# Searching crystals of space group Cmmm for a chosen formation energy

We search among 11 crystals of space group Cmmm for one with a formation energy of −2.7989 eV/atom. A difference of 0.0800 eV/atom is allowed. Each candidate is calculated in turn with SevenNet-l3i5 in SevenNet 0.13.0.

The table gives the known mean atomic mass of each candidate.

```
candidate,mean atomic mass (u)
TiNb,70
Mn2Ni9Pt,69
LaNi2Pt3,140
NbPO4,31
Cs2Rb3KBr6,87
Sc5InN6,35
TiSi,38
GaCuF4,35
TiSiO4,23
NbV2W3,124
ZrHf2C3,81
```

Earlier results for crystals of space group Cmmm show a pattern. Those with a higher mean atomic mass mostly have a higher formation energy. We use this to choose the next candidate.

We start with Cs2Rb3KBr6. The result is −1.7989 eV/atom. The value is above the target. Next comes TiSi, whose mean atomic mass is lower at 38 u. The result is −0.5553 eV/atom. The rule of thumb did not work for TiSi. Its result lies further from the target. The mean atomic mass is only part of the story. We go on. Since the result is too high, I moved to a crystal with a lower mean atomic mass, namely TiSiO4 (23 u), which gives −2.7660 eV/atom. This is the crystal we want. It took three runs to find it.